Here's a search for the biaxial strain in the (0001) plane at which GaInP2 (P3m1) has a maximum zone-centre phonon frequency without LO shift of 349.8 cm⁻¹ (tolerance 0.6 cm⁻¹). All runs are PBEsol, done in VASP. We can only run at -1.6, -0.8, 0, +0.8 and +1.6 %, which means the closest match among those is the best we can report.

The first run, at 0 %, gives 352.5 cm⁻¹. That's too high, and from one run there's no telling which way to go, so the second run is at -1.6 %. It gives 359.2 cm⁻¹.

From the last two runs, a linear estimate gives about +0.64 %. The next run is at +0.8 %, the closest setting available, and it gives 349.5 cm⁻¹. That's within the tolerance, so the search is done.